## Finding the biaxial strain in the (0001) plane that gives Al3CuPt (P3m1) a target volume per atom

Using PBE in VASP 6.6.1, the biaxial strain in the (0001) plane was adjusted from run to run to bring the volume per atom of Al3CuPt (P3m1) to 16.03 Å³, within 0.04 Å³. The available settings are limited to -1, 0, +1 and +2 %.

The search begins at 0 %, which yields 15.79 Å³. The value so far is too low. Since stretching a crystal usually gives it more volume, the next run used +2 %, which gave 16.30 Å³. A straight line through the last two runs reaches the target at about +0.9 %. The nearest available setting is +1 %, which gives 16.04 Å³. This is within the tolerance of the target, so the search ends here.